I want to know at which thickness of a film with (111) faces the ionisation energy of K2S (antifluorite) comes to 2.738 eV, within 0.006 eV. To find out, I run vdW-DF-cx calculations in SIESTA. The geometries were fixed in advance by a relaxation with LDA, and these calculations used them as they were. For this question, I am limited to 4.2, 8.3, 12.5 and 16.6 Å.

I begin at 8.3 Å, which gives 2.851 eV. The value so far is too high, but I do not yet know which way to go. A second run at 16.6 Å gives 2.860 eV. The value moved away from the target. Going the other way, to 4.2 Å, I get 2.737 eV. That is close enough to the target of 2.738 eV, and I stop after three runs.